**Searching films with (100) faces that contain silicon for a chosen work function**

Here is our question. Which of 9 films with (100) faces that contain silicon has a work function of 3.5 eV, within 0.1 eV? We calculate the work function for one candidate at a time, using PBEsol in VASP 6.6.1. We already know the mean nearest-neighbour distance for every candidate from earlier calculations. Here they are.

| candidate | crystal structure | film | mean nearest-neighbour distance (Å) |
|---|---|---|---|
| CoRuSi2(100) | P2_1 | 4.6 Å | 2.3104 |
| TaSiAs(100) | P4/nmm | 8.7 Å | 2.5650 |
| NiIrRuSi6(100) | Imm2 | 3.9 Å | 2.3334 |
| LiZrSiAs(100) | P4/nmm | 5.4 Å | 2.5597 |
| LaIrSi3(100) | I4mm | 8.5 Å | 2.5107 |
| TiNiSi2(100) | Pmmn | 5.8 Å | 2.3318 |
| ZrCuSi2(100) | P4/nmm | 5.5 Å | 2.4719 |
| CoNiIrSi6(100) | I4mm | 3.8 Å | 2.3002 |
| CaSi(100) | Cmcm | 13.5 Å | 2.7252 |

For films with (100) faces that contain silicon, a larger mean nearest-neighbour distance mostly goes with a smaller work function. Earlier results show this. It helps us pick the next candidate.

First we calculate LaIrSi3(100). The result is 4.1 eV. The value lies above the target. The next candidate should have a larger mean nearest-neighbour distance. CaSi(100) has 2.7252 Å, and it gives 3.5 eV. This crystal fits. The search is over.